At which biaxial strain in the (110) plane does Mg3CdO4 (Pm-3m) reach a mean nearest-neighbour distance of 2.209 Å, within 0.002 Å? Runs with rev-vdW-DF2 in Quantum ESPRESSO answer this. We can compute at -1, 0, +1 and +2 %, and at no setting in between.

Run 1: 0 %, result 2.204 Å. Current result: too low. Because stretching a crystal usually moves its atoms apart, +2 % is the setting to try next. The run gives 2.213 Å. Drawing a line through the last two results gives about +1.1 %. At +1 % the result is 2.208 Å. 2.208 Å at +1 % is within tolerance. Search closed after three runs.